### Searching crystals of space group P3m1 for a chosen minimum direct gap

Among 8 crystals of space group P3m1, we search for one whose minimum direct gap equals 0.303 eV to within 0.070 eV. Each candidate is calculated in turn with LDA in Quantum ESPRESSO. All calculations start from crystal structures that were first relaxed with PBE.

Each candidate's mean atomic mass, known beforehand, appears in the table below.

```
candidate,mean atomic mass (u)
MgZn2CdO4,41.43
ScGaN2,35.67
Sc2Al3BN6,22.14
ZnCdSe2,83.93
GaSbN2,54.87
MgCdSe2,73.66
Zn2SeS,60.45
GaAlAs2,61.64
```

The choice of candidates is guided by earlier results for crystals of space group P3m1, in which a higher mean atomic mass usually came with a smaller minimum direct gap. A first calculation on MgCdSe2 yields 1.023 eV. Since the value is too high, we move to a crystal with a higher mean atomic mass, namely ZnCdSe2 at 83.93 u. Its result is 0.344 eV. That crystal meets the target within the tolerance, so the search concludes here, having taken two runs.